**The band gap of Sc2P3H3O9 (P6_3/m) as a function of biaxial strain in the (0001) plane**

We searched for the biaxial strain in the (0001) plane that brought the band gap of Sc2P3H3O9 (P6_3/m) to 4.498 eV, to within 0.007 eV, using PBE calculations in VASP. Only a fixed set of settings was available for the simulations: 0, +1.2, +2.4 and +3.6 %.

The search began at 0 %, which gave 4.633 eV.

The first run had used the setting at one end of the range, and its value came out too high. That left only settings on one side, so the next run used +1.2 %, which gave 4.589 eV.

A linear estimate from the last two runs put the target near +3.7 %, so the run was made at +3.6 %, the closest setting available. It gave 4.500 eV.

With that, the target of 4.498 eV was met, and the search stopped.